The aim is the biaxial strain in the (0001) plane at which the minimum direct gap of WS2 (P6_3/mmc) comes to 1.422 eV, within 0.020 eV. The runs use PBE+D3(BJ) in GPAW 26.7.0. Only the settings 0, +1.2, +2.4 and +3.6 % can be computed.

A first calculation at 0 % returns 1.833 eV. An extreme setting was tried first and returned a value above the target. The search continues on the one side left, with +2.4 %, which gives 1.534 eV.

By a linear estimate the target lies at about +3.3 %. The run at +3.6 %, the nearest setting, gives 1.409 eV. The value falls within the tolerance, and no further runs are needed.

All runs described above are listed below in the order they were made.

```
strain (%),minimum direct gap (eV)
0,1.833
2.4,1.534
3.6,1.409
```